The target is a defect formation energy of 17.50 eV, within 0.50 eV. There are 13 zirconium vacancies to choose from. Candidates are calculated one by one, using PET-OMat-S in UPET.

For each candidate, the outward shift of the neighbours has already been calculated. The values are collected below.

```
candidate  crystal structure                                                                    defect  mean outward shift of neighbours (Å)
Zr6AlSiC4              P-6m2                                Zr vacancy (site 2 of 3), cell of 35 atoms                                 0.168
ZrTa2C3                P-3m1                                              Zr vacancy, cell of 23 atoms                                 0.038
ZrHf2S6                    –                                       Zr vacancy, sheet, cell of 35 atoms                                −0.280
ZrTiN                 Pmn2_1                                              Zr vacancy, cell of 23 atoms                                 0.088
ZrC                rock salt                                              Zr vacancy, cell of 31 atoms                                 0.122
ZrO2                I4_1/amd                                              Zr vacancy, cell of 29 atoms                                 0.211
Zr2Sb                 I4/mmm                                Zr vacancy (8-fold site), cell of 29 atoms                                −0.152
Zr4WC5                  R-3m                                Zr vacancy (site 2 of 2), cell of 29 atoms                                 0.121
Ba2ZrTiO6              Fm-3m                                              Zr vacancy, cell of 39 atoms                                 0.120
ZrN                     Cmcm  Zr vacancy, +2.25% biaxial strain in the (10-10) plane, cell of 31 atoms                                 0.121
ZrSeO                 P4/nmm                                              Zr vacancy, cell of 23 atoms                                 0.210
Zr5HfN6                 C2/m                                Zr vacancy (site 2 of 3), cell of 23 atoms                                 0.088
ZrHfCN                   R3m                                              Zr vacancy, cell of 27 atoms                                 0.102
```

For zirconium vacancies, earlier results link two properties. When the outward shift of the neighbours is larger, the defect formation energy is mostly higher. The search follows this trend. The first calculation is for the Zr vacancy in ZrTa2C3. It gives a defect formation energy of 5.62 eV. The value falls short. So the search moves to a larger outward shift of the neighbours. Next is the Zr vacancy in ZrO2, with 0.211 Å. It yields 17.24 eV. The value lies within the tolerance. The crystal we wanted has been found.